This section seeks, among 13 crystals of three elements, one whose Debye temperature is 279 K within 20 K. Each candidate is calculated in turn with PET-MAD-S 1.6 in UPET 0.3.1.

The table below lists the volume per atom of each candidate, taken from earlier calculations.

| candidate | volume per atom (Å³) |
|---|---|
| WMo2Si6 (C222) | 13.3 |
| In2SbP (P-4m2) | 30.1 |
| TiWC2 (Pmm2) | 10.5 |
| Sn4Se7S (P1) | 31.2 |
| TiTa2Si2 (P4/mbm) | 15.3 |
| SrPdP (P6_3/mmc) | 21.9 |
| AlRu2Mo (Heusler) | 14.2 |
| Sc4AsN3 (Cm) | 17.1 |
| PtWMo2 (Amm2) | 15.6 |
| SnPbC2 (P3m1) | 17.3 |
| Sc3InN4 (R-3m) | 11.6 |
| TiNbN2 (C2/m) | 10.1 |
| LaAl8Cu4 (I4/mmm) | 15.5 |

Earlier results for crystals of three elements show that those with a larger volume per atom mostly have a lower Debye temperature. This guides the choice among the candidates. For AlRu2Mo, the first candidate, the Debye temperature comes out as 415 K. Next comes Sc4AsN3, chosen for its larger volume per atom of 17.1 Å³ because the last result was too high, and it yields 347 K. Linear estimation from the last two results gives a volume per atom of about 20.0 Å³. Of the remaining crystals, SrPdP, at 21.9 Å³, lies nearest, and it yields 289 K. With this result inside the tolerance, the search among crystals ends after three runs.